The question addressed here is what pressure gives AlNi (CsCl type) a Fermi velocity of 7.41 ×10⁵ m/s, within 0.01 ×10⁵ m/s. It is answered by a sequence of PBEsol calculations in the unnamed plane-wave code. Calculations are available only at the following settings: 0, 1.5, 3 and 6 GPa.

A first calculation at 6 GPa returns 7.53 ×10⁵ m/s. At the extreme setting used first, the value was too high. This leaves only the settings on one side to be tried. The run at 3 GPa gives 7.47 ×10⁵ m/s.

A linear estimate based on the last two results places the target near 0.0 GPa. The closest setting that can be used is 0 GPa, and it yields 7.41 ×10⁵ m/s. This lies within the tolerance around the target of 7.41 ×10⁵ m/s, and the search ends after three runs.